Target volume per atom of BeSe (zinc blende): search over pressure

For BeSe (zinc blende), the pressure is to be found at which the volume per atom equals 15.2 Å³ to within 0.1 Å³. The question is answered by calculations with LDA, using VASP 6.6.1. No settings other than 0, 4, 8 and 12 GPa were considered in the calculations.

At 0 GPa, the first run yields 16.5 Å³. The next run used 8 GPa, which gave 15.2 Å³. This setting was chosen on the side indicated by physics, since pressure lowers the volume per atom and the preceding value was too high. The deviation from the target is within the tolerance. The search was therefore closed.